To find which of 14 point defects in crystals that contain gallium reaches a maximum gap near the Fermi level of 2.6 eV (within 0.1 eV), candidates were run one by one with r2SCAN in the unnamed plane-wave code. For each candidate, the distance to the site's neighbours is already known from earlier calculations:

```json
[
  {"candidate": "GaAlP2", "crystal structure": "Pmc2_1", "defect": "C-doped, cell of 32 atoms", "mean distance to neighbours (Å)": 2.006},
  {"candidate": "AlGa7As8", "crystal structure": "Pm", "defect": "Ge-doped, cell of 32 atoms", "mean distance to neighbours (Å)": 2.421},
  {"candidate": "Ga2S3", "crystal structure": "P6_1", "defect": "Al-doped, cell of 30 atoms", "mean distance to neighbours (Å)": 2.268},
  {"candidate": "AlGa2N3", "crystal structure": "P6_3mc", "defect": "Si-doped, cell of 36 atoms", "mean distance to neighbours (Å)": 1.775},
  {"candidate": "AlGaBi2O6", "crystal structure": "R3", "defect": "Ti-doped, cell of 40 atoms", "mean distance to neighbours (Å)": 2.163},
  {"candidate": "Sc2GaIn2N5", "crystal structure": "R3m", "defect": "S-doped, cell of 40 atoms", "mean distance to neighbours (Å)": 2.450},
  {"candidate": "GaCuSiO4", "crystal structure": "Cc", "defect": "Pb-doped, cell of 42 atoms", "mean distance to neighbours (Å)": 2.368},
  {"candidate": "AlGaIn2P4", "crystal structure": "Pm", "defect": "6.25% Si", "mean distance to neighbours (Å)": 2.487},
  {"candidate": "Al3Ga4Sb7", "crystal structure": "Cm", "defect": "As-doped, cell of 42 atoms", "mean distance to neighbours (Å)": 2.507},
  {"candidate": "GaIn2As3", "crystal structure": "Imm2", "defect": "Ge-doped, cell of 30 atoms", "mean distance to neighbours (Å)": 2.535},
  {"candidate": "Ga2AsP", "crystal structure": "Pm", "defect": "Si-doped, cell of 24 atoms", "mean distance to neighbours (Å)": 2.391},
  {"candidate": "Sc2AlGaO6", "crystal structure": "Cm", "defect": "N-doped, cell of 40 atoms", "mean distance to neighbours (Å)": 2.072},
  {"candidate": "Ga2TeS2", "crystal structure": "I4_1md", "defect": "Bi-doped, cell of 40 atoms", "mean distance to neighbours (Å)": 2.712},
  {"candidate": "Al3GaIn2N6", "crystal structure": "P3m1", "defect": "C-doped, cell of 36 atoms", "mean distance to neighbours (Å)": 2.014}
]
```

For point defects in crystals that contain gallium, earlier results link a larger distance to the site's neighbours to a smaller maximum gap near the Fermi level in most cases. The choice of candidates follows that trend. Run 1: S-doped Sc2GaIn2N5, with 1.3 eV. Too low. Moving to a smaller distance to the site's neighbours, the next candidate is C-doped GaAlP2 (2.006 Å), which gives 1.7 eV. Since the result falls short, Si-doped AlGa2N3 is chosen for its smaller distance to the site's neighbours of 1.775 Å. Result: 2.6 eV. This is the crystal the search was looking for, so it ends here.